Which of 12 crystals that contain yttrium has a band gap of 3.02 eV, within 0.10 eV? To answer this, PBE calculations are run in SIESTA on one candidate after another.

The formation energy of each candidate, known from earlier calculations, is listed in the table below.

| candidate | structure | formation energy (eV/atom) |
|---|---|---|
| Ba2YTaO6 | Fm-3m | -3.3155 |
| LaY3Al4O12 | Im-3m | -3.3704 |
| Y3SiGeF | P-4m2 | -1.2651 |
| YTaW3Mo | R3m | 0.0994 |
| Y5Pd2Bi | I4/mcm | -0.7162 |
| YGa2InN4 | Cm | -0.4623 |
| Y4Ti3NiO12 | P-1 | -3.1534 |
| LuYSc2O6 | P-6m2 | -3.6051 |
| Y2Sc3InP6 | Cm | -1.2633 |
| LaYSc2O6 | P-6m2 | -3.5726 |
| YAl2N3 | Cm | -1.4411 |
| CsYCdTe2Se | Cmcm | -1.2756 |

Among crystals that contain yttrium, earlier results show that those with a higher formation energy mostly have a smaller band gap. This trend guided the choice of candidates.

Starting with Y4Ti3NiO12, the calculated band gap is 0.00 eV.

Since the result lies below the target, the next candidate should have a lower formation energy. This is LaYSc2O6, with -3.5726 eV/atom, and its calculation gives 3.16 eV.

Since the result lies above the target, the next candidate should have a higher formation energy. This is LaY3Al4O12, with -3.3704 eV/atom, and its calculation gives 2.99 eV.

With this result the search is complete: this crystal is the one that was looked for, and it took three runs to find it.